**Dependence of the electron affinity of MgHgTe2 (I-42d) on the thickness of a film with (110) faces**

To find the thickness of a film with (110) faces for which the electron affinity of MgHgTe2 (I-42d) is 3.51 eV (within 0.01 eV), I ran a series of N12 calculations in VASP. Only 6.8, 9.1, 11.4 and 13.7 Å can be used as settings.

The first run, at 9.1 Å, gives 3.63 eV. Because the result is too high and a single point gives no direction, the next run was at 13.7 Å. It yields 3.79 eV. The change went the wrong way. Turning to the other side, at 6.8 Å, gives 3.50 eV. This falls within the tolerance, which ends the search after three runs.

All runs discussed above are listed in the table that follows, from first to last.

| thickness (Å) | electron affinity (eV) |
|---|---|
| 9.1 | 3.63 |
| 13.7 | 3.79 |
| 6.8 | 3.50 |